We look for the strain along [0001] under uniaxial stress that brings the band gap of La2SO2 (P-3m1) to 3.494 eV, allowing a deviation of 0.008 eV. Each run uses r2SCAN in Quantum ESPRESSO 7.5. The crystal structures were relaxed beforehand with PBEsol. The available settings are -2.4, -1.2, 0, +1.2 and +2.4 %, and no other values can be run.

Starting at 0 %, we obtain 3.423 eV. The value lies below the target, but from one run we cannot tell which way to move. A run at −1.2 % gives 3.461 eV. From a straight line through the two latest points, the target should be near −2.2 %. At −2.4 %, the nearest possible setting, we get 3.492 eV. This is within the tolerance of the target, so the search ends here.